Using PBEsol in CP2K 2026.2, we search for the biaxial strain in the (001) plane that brings the maximum zone-centre phonon frequency without LO shift of BaPd2Sb2 (P4/mmm) to 188.4 cm⁻¹, accepting any result within 1.0 cm⁻¹. We can run the calculation at -2, -1, 0, +1 and +2 %, but not at settings between these values.

A first run at 0 % yields 183.9 cm⁻¹. This is too low. A single run says nothing about which way the value moves, so we tried +1 % as well and got 178.4 cm⁻¹. Taking a straight line through the last two runs, we expect the target near -0.8 %. The run at -1 %, the nearest setting available, gives 189.1 cm⁻¹. That result falls inside the tolerance, and the search ends after three runs.